This study identifies, by calculation, the biaxial strain in the (001) plane required for the band gap of ZnHg2Te3 (C2) to equal 0.76 eV within 0.01 eV. All runs use PBE as implemented in VASP 6.6.1. Runs are available exclusively at -1, 0, +1 and +2 %, and no intermediate settings were examined.

An initial run at 0 % yields 0.62 eV. With the result too low and only one point available, the trend cannot be inferred, so we also calculate at +1 %, obtaining 0.73 eV. The last step went the right way but stopped short of the target, so +2 % is tried next, returning 0.76 eV. With 0.76 eV at +2 %, the target is met after three runs.